Which of 11 crystals of space group P2_1 reaches a Debye temperature of 550.1 K, to within 10.0 K? Candidates are calculated in turn with MACE-MPA-0 in MACE 0.3.16.

Each candidate comes with a known mean atomic mass, listed here.

| candidate | mean atomic mass (u) |
|---|---|
| ZrNbNO3 | 41.0 |
| FePdSi2 | 54.6 |
| Na5InSe2S2 | 45.2 |
| NaAgGeS3 | 49.9 |
| HfNbNO3 | 55.6 |
| TiNbNO3 | 33.8 |
| FeMoSi2 | 52.0 |
| Ge4SnPb | 102.7 |
| ZrNbO4 | 41.4 |
| SiAsPO7 | 24.6 |
| LuNbO4 | 55.3 |

Within crystals of space group P2_1, those with a higher mean atomic mass have mostly shown a lower Debye temperature in earlier results, and the selection follows this rule.

First, TiNbNO3 is calculated, giving a Debye temperature of 562.4 K. The next candidate, ZrNbNO3, has a higher mean atomic mass of 41.0 u, chosen because the last result was too high. Its result is 551.1 K. This is the crystal sought, and the search ends.